Here the search is over 9 films with (11-20) faces that contain sulfur for an ionisation energy of 5.393 eV, allowing 0.050 eV. The calculations are done one at a time with HSE03 in VASP. Before these calculations, the structures had been relaxed with a different method, PBEsol. From earlier calculations, the band gap of each candidate is already known:

```
candidate,crystal structure,film,band gap (eV)
Cd2SeS(11-20),–,"8 Å, Se at the surface",2.603
Be3CdSeS3(11-20),R3m,9.0 Å,2.451
Pb5TeSe2S2(11-20),R-3m,8.6 Å,1.483
LiScS2(11-20),P-6m2,17.4 Å,2.024
CdZnS2(11-20),P3m1,5.9 Å,3.191
Cd2TeS(11-20),–,"8 Å, Te at the surface",2.577
CdPbSeS(11-20),R3m,4.1 Å,2.463
Zn2TeS(11-20),P3m1,4.0 Å,3.692
LiAlS2(11-20),P3m1,7.5 Å,3.514
```

Among films with (11-20) faces that contain sulfur, the earlier results show a trend: a larger band gap mostly comes with a higher ionisation energy. This tells us where to look.

First up is Zn2TeS(11-20), and its ionisation energy is 6.337 eV.

That is too high, so the next candidate should have a smaller band gap: Cd2TeS(11-20), with 2.577 eV. It gives 6.094 eV.

Since the result is too high, I moved to a crystal with a smaller band gap, namely Pb5TeSe2S2(11-20) (1.483 eV), which gives 4.923 eV.

From a straight line through the two most recent results, the target should sit at a band gap of about 1.922 eV. The best match left is LiScS2(11-20) at 2.024 eV, giving 5.457 eV.

After four runs, the search ends without a match. Going by the results so far and the rule that guided the search, the crystal we want should have a band gap between 1.483 eV and 2.024 eV, but none of the candidates left untried falls in that range. The closest result was that of LiScS2(11-20), at 5.457 eV.